Our task is to find, among 10 crystals that contain tellurium, a crystal whose effective electron mass is 0.25 mₑ, within 0.01 mₑ. We use r2SCAN in the unnamed plane-wave code and calculate one candidate after another. Before we start, it helps to look at the band gap of each candidate. These values come from earlier calculations:

```
candidate,structure,band gap (eV)
Zn2Cd3Te3S2,R3m,0.371
ZnCd4Te3Se2,R3m,0.724
MgZn2Te3,Imm2,2.117
MgHgTe2,P3m1,0.617
Sb2TeSeS,Cc,1.251
Sr3TeO6,R-3,4.111
TlAgTe,Pnma,0.898
Zn3CdTe2SeS,Cm,1.209
MoTeO6,P4cc,0.774
Cd6TeSe2S3,Cm,0.945
```

Earlier results for crystals that contain tellurium show that those with a larger band gap mostly have a larger effective electron mass. We use this to guide our choice.

We begin with Cd6TeSe2S3, and the result is 0.12 mₑ. The value is below the target. We move to a larger band gap and pick MgZn2Te3, with 2.117 eV, which gives 0.14 mₑ. Since the result is too low, the next candidate should have a larger band gap. We take Sr3TeO6 (4.111 eV) and get 0.46 mₑ. This search ends without finding the crystal we wanted. According to the results so far and the rule we used to choose candidates, its band gap should lie between 2.117 eV and 4.111 eV. None of the untried candidates has a band gap in that range. Over all three runs, the closest result was the one for MgZn2Te3, at 0.14 mₑ.